A search of crystals that contain zinc for a prescribed volume per atom

The question considered here is which of 9 crystals that contain zinc has a volume per atom of 27.97 Å³, within 1.00 Å³. The volume per atom is calculated for one candidate at a time with PBE in VASP. Each candidate is listed below with its mean atomic mass, a quantity already known:

```
candidate  structure  mean atomic mass (u)
ZnCd2SeS2     I4/mmm                  72.2
ZnC        rock salt                  38.7
ZnH2I4        I4/mmm                  82.1
Zn2CdSe3        P6mm                  80.0
KZnI3         P6/mmm                  97.0
Zn2SiN         P-3m1                  43.2
ZnPb2N2         Pmmn                 101.6
Zn2BeO3         P3m1                  31.3
ZnBe3Se4       F-43m                  51.0
```

Among crystals that contain zinc, a higher mean atomic mass has generally gone together with a larger volume per atom in earlier results, and the search makes use of this.

The first calculation concerns ZnH2I4, and the result is 35.06 Å³. This is too high, so a crystal with a lower mean atomic mass is taken next: ZnCd2SeS2, whose mean atomic mass is 72.2 u. It gives 28.30 Å³. Its value lies within the tolerance, and this crystal is accordingly the one that was sought. The search required two runs.